The aim here is to find the biaxial strain in the (0001) plane at which CaLiP (P-62m) attains a density of 2.218 g/cm³, to within 0.007 g/cm³. The density is computed with AM05 in Quantum ESPRESSO. Calculations are available only at the following settings: -1, 0, +1 and +2 %.

A first calculation at 0 % gives a value of 2.274 g/cm³. The current value is too high, and the physics offers a clear guide here: stretching a crystal usually lowers its density. Following this, the search turns to +1 %, where the value is 2.239 g/cm³. From a linear estimate based on the last two runs, the target should lie near +1.6 %. A run at the nearest available setting, +2 %, gives 2.204 g/cm³. Between the adjacent settings +1 % and +2 %, the results enclose the target of 2.218 g/cm³, but each lies outside the tolerance, so no setting qualifies. The closest result, 2.204 g/cm³, comes from +2 %. A linear estimate puts the crossing at about +1.6 %.